The target is a band gap of 2.24 eV for PtS2 (single layer), with a tolerance of 0.04 eV. The setting varied is share of S replaced by Se, and each point is calculated with HSE06@PBE in GPAW. The geometries come from a prior relaxation with PBEsol. No settings other than 0, 37.5, 62.5, 75 and 100 % can be run.

The search begins at 100 %, with a result of 1.92 eV. Too low a value from the first run, made at the outermost setting, leaves one side to search. Running 75 % next yields 2.02 eV. A straight line through the last two results puts the target near 20 %. We run the nearest available setting, 37.5 %, and get 2.25 eV. This is within the tolerance, so the search ends after three runs.